For SiGe7 (P3m1), the biaxial strain in the (0001) plane is sought at which the strain normal to the plane equals 0.178 %, with a tolerance of 0.030 %. The values are obtained from calculations with PBE in CP2K 2026.2. Results can be obtained at -1, -0.5, +0.5 and +1 %, and at no other settings.

The starting point is +0.5 %, which gives −0.158 %. It is known that a crystal that is stretched in a plane usually gets thinner across it. As the value at this stage is too low, the search proceeds to −1 %, which gives 0.326 %. A linear estimate based on the last two results places the target near −0.54 %. The run is therefore made at −0.5 %, the closest available setting, and yields 0.159 %. The target is thereby reached within the tolerance, and the search closes after three runs.